The aim here is to find the biaxial strain in the (11-20) plane that gives Si3Ge4Sn3 (R3m) a volume per atom of 26.6 Å³ within 0.1 Å³. All calculations were done with PET-MAD-S 1.6 in UPET. Only 0, +1, +2 and +3 % can be used as settings.

Starting at 0 %, I obtain 25.5 Å³. I found the value to be too low. As stretching a crystal usually gives it more volume, the next setting to try was +2 %, and it gave 26.2 Å³. A linear estimate from the last two points gives about +3.1 %, so I chose the nearest available setting, +3 %. This yields 26.6 Å³. That is close enough to the target of 26.6 Å³, and no further runs were needed.